Matching a target minimum direct gap within crystals that contain tin

Using rev-vdW-DF2 in VASP, I calculate the minimum direct gap of one candidate at a time, looking among 14 crystals that contain tin for a value of 1.46 eV within 0.10 eV.

For each candidate, the volume per atom is already known from earlier calculations:

| candidate | structure | volume per atom (Å³) |
|---|---|---|
| SiSnS2F2 | Pmn2_1 | 20.481 |
| Ge2SnTeSe2 | P3m1 | 26.035 |
| W2SnSe2S4 | Cm | 20.638 |
| Ge3SnS4 | Pm | 21.834 |
| GeSnO2 | Aem2 | 16.621 |
| CaSnI2F2 | P4mm | 24.802 |
| Sn2PbO3 | Pmmn | 18.770 |
| SnSO4 | Pnma | 13.688 |
| Zn2SnTe3 | P3m1 | 33.534 |
| ZnSn5O6 | P4mm | 17.759 |
| SnPbF4 | C222_1 | 17.744 |
| MgSnO3 | R-3 | 11.479 |
| CdSnO2 | Pm | 17.968 |
| Ge3SnSe3S | R3m | 23.416 |

Among crystals that contain tin, a larger volume per atom has mostly gone with a smaller minimum direct gap in earlier results. This guides which candidate I try next.

The search begins with Zn2SnTe3, with a minimum direct gap of 1.01 eV.

Since the value falls short, I move to a smaller volume per atom and choose Ge2SnTeSe2 (26.035 Å³). The result is 0.38 eV.

Against the rule of thumb, Ge2SnTeSe2 moved the value away from the target. The volume per atom does not decide everything. Since the value falls short, I move to a smaller volume per atom and choose W2SnSe2S4 (20.638 Å³). The result is 0.40 eV.

Below the target, so the next candidate should have a smaller volume per atom. GeSnO2, at 16.621 Å³, gives 2.14 eV.

A linear estimate places the target at about 18.191 Å³ in volume per atom. Among the remaining crystals, CdSnO2 (17.968 Å³) is nearest. Its result is 1.52 eV.

This crystal fits the requirement. Search complete.